Target: a maximum zone-centre phonon frequency without LO shift of 201 cm⁻¹, within 6 cm⁻¹. Candidates: 8 crystals that contain germanium. Each is calculated in turn with MACE-MPA-0 in MACE 0.3.16.

For every candidate, the mean atomic mass is already known. It is listed below.

\begin{tabular}{lrr}
\hline
candidate & structure & mean atomic mass (u) \\
\hline
AlCoRuGe & P4mm & 64.9 \\
Si4GeC5 & P3m1 & 24.5 \\
Ni3PtGe4 & P2\_1/m & 82.7 \\
Ni3Pt3Si2Ge & Pm & 98.9 \\
CdAu2GeSe4 & Amm2 & 111.9 \\
Co5PdSi5Ge & Pmm2 & 51.2 \\
HfNb3Ge4 & Pmmn & 93.5 \\
SiGe & P3m1 & 50.4 \\
\hline
\end{tabular}

For crystals that contain germanium, earlier results indicate that the maximum zone-centre phonon frequency without LO shift is mostly lower where the mean atomic mass is higher. The search uses this to decide which candidate to try.

Si4GeC5 is calculated first. It gives 845 cm⁻¹. Above the target. A higher mean atomic mass is needed, so CdAu2GeSe4 comes next, with 111.9 u. Its result is 198 cm⁻¹. This crystal meets the target. Done.